**Adjustment of shear strain between [100] and [010] toward a set mean nearest-neighbour distance for LiNbFeO4 (Imma)**

The aim was to find the shear strain between [100] and [010] at which the mean nearest-neighbour distance of LiNbFeO4 (Imma) reached 2.024 Å, within 0.001 Å. Calculations with PET-OMat-S in UPET were used. Runs were possible only at 0, +1.5, +3 and +4.5 %.

The search started at 0 %, which gave 2.033 Å. Since the opening run sat at the edge of the available settings and came out too high, only one direction was left to search. +1.5 % followed and returned 2.027 Å.

The result moved toward the target but fell short. A run further on, at +3 %, gave 2.024 Å. That met the target of 2.024 Å within the tolerance, which closed the search.